Among 10 films that contain carbon, one with a minimum direct gap of 3.974 eV is sought, within 0.100 eV. The candidates are calculated one by one with PBE in VASP 6.6.1.

For reference, the table gives the mean nearest-neighbour distance of all candidates. The numbers are from earlier calculations.

| candidate | crystal structure | film | mean nearest-neighbour distance (Å) |
|---|---|---|---|
| MgC2(001) | I4/mmm | 11.3 Å | 1.5710 |
| In2TeC(11-20) | R3m | 8.0 Å | 2.3524 |
| SiPbC2(11-20) | P6_3mc | 5.1 Å | 1.8441 |
| MgCO3(110) | Pnma | 4.7 Å | 1.4207 |
| Si2SeC2O7(010) | – | 8 Å, Se at the surface | 1.4718 |
| CaMgC4(010) | Cm | 3.7 Å | 1.6049 |
| KCaCO3F(11-20) | P-6m2 | 12.9 Å | 1.7855 |
| Si2GeSnC2(010) | Cm | 7.0 Å | 1.9789 |
| Ca4TeCI2(010) | C2/m | 4.2 Å | 2.6177 |
| Al2CO(11-20) | P-6m2 | 5.2 Å | 1.9430 |

Candidates are chosen with one trend in mind. In earlier results for films that contain carbon, those with a larger mean nearest-neighbour distance mostly show a smaller minimum direct gap.

Candidate one is SiPbC2(11-20). Its calculated minimum direct gap is 0.395 eV.

The result is below the target. The next candidate should have a smaller mean nearest-neighbour distance. That is MgCO3(110), at 1.4207 Å, which gives 4.043 eV.

The result is within the tolerance of the target. This crystal is the answer, found after two runs.